Which of 14 crystals of space group P2/m has a formation energy of -1.158 eV/atom, within 0.050 eV/atom? This is found by calculations with LDA in CP2K 2026.2, one candidate at a time.

The table below gives the known mean atomic mass of every candidate.

| candidate | mean atomic mass (u) |
|---|---|
| Sb4Se3S3 | 82 |
| GeSn3 | 107 |
| Sc2AlGa3N6 | 34 |
| VSnS4 | 50 |
| ZrTiSe4 | 76 |
| BiSbTe3 | 143 |
| MoSnTe4 | 121 |
| Zn3SeS2 | 57 |
| ScAlCu2O4 | 33 |
| ScGa2InN4 | 44 |
| InSbTe3 | 124 |
| BiSbTeSeS | 114 |
| Si3Ge | 39 |
| Al7Co2Ni5 | 43 |

It has been found for crystals of space group P2/m that, where the mean atomic mass is higher, the formation energy is mostly higher as well. This guides the search.

The first choice is VSnS4, with a result of -0.699 eV/atom. Too high a value is found. Next comes Sc2AlGa3N6, whose mean atomic mass is lower, at 34 u. The result is -1.178 eV/atom. A value of -1.178 eV/atom is found for Sc2AlGa3N6. This meets -1.158 eV/atom. All together, two runs were needed.